Which of 13 crystals that contain antimony reaches a volume per atom of 27.6 Å³, within 0.4 Å³? We compute candidates one by one using optB88-vdW in CP2K.

Known beforehand for all candidates, the mean atomic mass is:

| candidate | structure | mean atomic mass (u) |
|---|---|---|
| AlInSbN | P3m1 | 69 |
| Ga2SbAs | P-4m2 | 84 |
| InSb | zinc blende | 118 |
| Al6GaSbAs6 | R3m | 57 |
| GeSb2S4 | I-4m2 | 63 |
| In4SbAs2P | Amm2 | 95 |
| Ca3SbN | Pm-3m | 51 |
| Ge2BiSbSe5 | R3m | 97 |
| AlB3Sb2N2 | Pmm2 | 41 |
| AlGaSbAs | Pmm2 | 73 |
| Ge2Sb2Te5 | Cm | 114 |
| Au2PbSb2 | Cmcm | 169 |
| GaSb | zinc blende | 96 |

The choice follows a trend from earlier results: in crystals that contain antimony, the mean atomic mass and volume per atom mostly rise together, so a higher mean atomic mass points to a larger volume per atom.

AlB3Sb2N2 goes first, with a volume per atom of 15.6 Å³.

Since the value is too low, we try Ge2Sb2Te5, which has a higher mean atomic mass (114 u). Result: 33.4 Å³.

Linear estimate: a mean atomic mass of about 90 u. Nearest remaining candidate: In4SbAs2P (95 u). Result: 30.9 Å³.

A straight line through the last two results puts the target at a mean atomic mass of about 70 u. Of the candidates left, AlInSbN comes nearest (69 u) and gives 22.5 Å³.

From the last two results, a straight line places the target at a mean atomic mass of about 85 u. Ga2SbAs, with 84 u, lies closest and yields 27.3 Å³.

This is the crystal we want, and the search ends.